Using PET-OMat-S in UPET 0.3.1, I looked for the biaxial strain in the (001) plane at which the mean nearest-neighbour distance of Fe4Co2NiPt (C2/m) equals 2.540 Å to within 0.001 Å. I could only run the calculations at -2, -1, 0, +1 and +2 %, so the answer has to come from those settings.

At 0 %, the result is 2.532 Å. So far the value was too low. It is well established that stretching a crystal usually moves its atoms apart, so the next setting to try was +2 %, and it gave 2.543 Å.

Drawing a straight line through the last two results, I expect the target near +1.5 %. I ran the closest available setting, +1 %, and got 2.540 Å. At +1 %, the result of 2.540 Å is close enough to 2.540 Å. It took three runs.

Laid out in one place, and in the order in which they were made, the runs look like this.

```
strain (%)  mean nearest-neighbour distance (Å)
0                                         2.532
2                                         2.543
1                                         2.540
```